To find the biaxial strain in the (001) plane that brings the band gap of Nb2O5 (Pmmn) to 2.072 eV (within 0.020 eV), a series of PBE calculations was run in VASP 6.6.1. Only the following settings can be checked: -1.2, 0, +1.2 and +2.4 %.

The first run, at -1.2 %, gives 2.444 eV. Too high at the extreme setting means every candidate left lies on one side of it. The next run uses +1.2 % and returns 2.184 eV.

A straight line through the last two runs reaches the target at about +2.2 %. The nearest available setting is +2.4 %, which gives 2.072 eV. The result meets the target (2.072 eV) within tolerance. Search complete.